## Identifying, among crystals that contain cadmium, a crystal with a specified minimum direct gap

Among 10 crystals that contain cadmium, a crystal is sought with a minimum direct gap of 7.0 eV, within a tolerance of 0.1 eV. The minimum direct gap of each candidate is calculated in turn with HSEsol, using VASP. The crystal structures had been relaxed beforehand with LDA. Known values of the mean atomic mass for all candidates are collected in the table below.

```json
[
  {"candidate": "CsCdF3", "structure": "cubic perovskite", "mean atomic mass (u)": 60.5},
  {"candidate": "Cd4HgSeS4", "structure": "I-4m2", "mean atomic mass (u)": 85.7},
  {"candidate": "Cd6Te2SeS3", "structure": "P3m1", "mean atomic mass (u)": 92.1},
  {"candidate": "HgCdSe2", "structure": "P-4m2", "mean atomic mass (u)": 117.7},
  {"candidate": "Cd3SeS2", "structure": "P3m1", "mean atomic mass (u)": 80.1},
  {"candidate": "CdHgSeS", "structure": "R3m", "mean atomic mass (u)": 106.0},
  {"candidate": "CsCd4As3", "structure": "P4/mmm", "mean atomic mass (u)": 100.9},
  {"candidate": "Cd2TeSe", "structure": "P3m1", "mean atomic mass (u)": 107.8},
  {"candidate": "Mg2CdO3", "structure": "P-3m1", "mean atomic mass (u)": 34.8},
  {"candidate": "Cd4PbSeS4", "structure": "I-4m2", "mean atomic mass (u)": 86.4}
]
```

Earlier results for crystals that contain cadmium show that those with a higher mean atomic mass mostly have a smaller minimum direct gap, and this guides the choice of candidates. CdHgSeS is calculated first and gives 0.7 eV. Being too low, this value points to a crystal with a lower mean atomic mass. CsCdF3, with 60.5 u, is calculated next and gives 7.0 eV. This crystal thus satisfies the criterion, and the search ends here.